Aim: among 11 crystals that contain tin, find one with a band gap of 4.14 eV (tolerance 0.20 eV). Each candidate is calculated in turn with HSEsol, using the unnamed plane-wave code. The crystal structures used here come from relaxations done with PBE. Candidates with their known mean atomic mass:

```
candidate,structure,mean atomic mass (u)
Mg2GeSnO6,R3,33.6
Si5Sn2C,Cm,48.7
Si2SnCO8,Cmmm,26.2
TiSn3O8,Immm,44.3
SiSn3C4,P-43m,54.0
SnPb4Te2Se3,R3m,144.0
Li2SnO3,C2/c,30.1
MgSnO3,R-3,38.2
Cd3Sn3Se5S,P3m1,93.4
Mg2SiSnN4,Pm,31.4
CaSnB2O6,R-3,27.6
```

Within crystals that contain tin, earlier results suggest that a higher mean atomic mass mostly means a smaller band gap. Candidates picked with that in mind.

For TiSn3O8, taken first, the calculated band gap is 3.32 eV. The value is too low, so the next pick has a lower mean atomic mass. CaSnB2O6, with 27.6 u, gives 5.36 eV. A straight line through the last two results puts the target at a mean atomic mass of about 37.6 u. Nearest of those left is MgSnO3, at 38.2 u, and it gives 4.07 eV. This crystal meets the target of 4.14 eV. Search ended after three runs.